Which of 8 crystals that contain tellurium has a transverse speed of sound of 1.92 km/s, within 0.01 km/s? Candidates are calculated one at a time with bond-order in LAMMPS. For each candidate, the mean nearest-neighbour distance has been calculated before. These values are summarised in the table that follows.

| candidate | mean nearest-neighbour distance (Å) |
|---|---|
| Zn3CdTe4 (P-43m) | 2.64 |
| Zn5CdTe6 (P31m) | 2.62 |
| CdTe (wurtzite) | 2.81 |
| ZnTe (wurtzite) | 2.61 |
| Cd2TeSe (R3m) | 2.66 |
| CdTe (P3_121) | 2.85 |
| ZnCd2Te3 (Cmc2_1) | 2.69 |
| ZnTe (zinc blende) | 2.61 |

We rely on a trend found in earlier results for crystals that contain tellurium. A larger mean nearest-neighbour distance there mostly comes with a lower transverse speed of sound. This trend informs which candidate to try.

For CdTe (P3_121), the first candidate, the transverse speed of sound is 1.42 km/s. Too low a result calls for a smaller mean nearest-neighbour distance. The candidate ZnTe (wurtzite), at 2.61 Å, gives 1.92 km/s. With 1.92 km/s, ZnTe (wurtzite) meets the target of 1.92 km/s. The search took two runs.